We search 12 crystals that contain sulfur for an effective electron mass of 0.50 mₑ, allowing 0.02 mₑ. The effective electron mass of each candidate is computed separately with LDA in SIESTA. The crystal structures had been relaxed with PBE+D3(BJ) before these calculations.

Earlier calculations give the minimum direct gap of each candidate:

```
candidate	structure	minimum direct gap (eV)
Mo2SeS3	P3m1	1.391
Ga7InS8	P3m1	1.200
GaInSeS	R3m	0.567
In4TeSeS2	Cm	0.337
Mo4Se7S	P3m1	1.093
WSeS	R3m	1.831
W4Se5S3	P3m1	1.343
Ga4SeS3	P3m1	1.169
Mo4SeS7	P3m1	1.349
Ga3SeS2	C2/m	1.067
In2SeS	P-6m2	0.361
Mo2TeS3	Imm2	0.683
```

Candidates are chosen using a trend seen in earlier results for crystals that contain sulfur. Those with a larger minimum direct gap mostly show a larger effective electron mass.

First, Ga7InS8: the result is 0.16 mₑ. The value is short of the target, so we pick WSeS, whose minimum direct gap is larger at 1.831 eV. The calculation gives 0.49 mₑ. The result is close enough to 0.50 mₑ, and this crystal completes the search.